Tuning the mean nearest-neighbour distance of SnS2 (CdI2 type) through the pressure

The aim is to find the pressure that brings the mean nearest-neighbour distance of SnS2 (CdI2 type) to 2.560 Å within 0.001 Å. We calculate this with r2SCAN+D3(BJ) in VASP 6.6.1. We compute this quantity only at 0, 0.5, 1 and 1.5 GPa.

At 0 GPa, the calculation yields 2.567 Å. The value so far is too high. Since pressure usually brings the atoms closer together, the next run uses 0.5 GPa, which gives 2.563 Å.

The straight line through the two most recent points crosses the target at roughly 0.88 GPa. Running at 1 GPa, as close as the settings allow, gives 2.560 Å. The result meets the tolerance, and no further runs are needed.